The density of LiMnAs (P4/nmm) should come to 4.543 g/cm³ (tolerance 0.007 g/cm³). The biaxial strain in the (100) plane is varied, and each setting is calculated with PBEsol in VASP. Runs can be done only at -1, -0.5, 0, +0.5 and +1 %.

First run at +0.5 %: 4.510 g/cm³.

So far the value is too low. Known from physics: stretching a crystal usually lowers its density. Next run uses 0 % and gives 4.543 g/cm³. That is within the tolerance of the target, so the search stops here.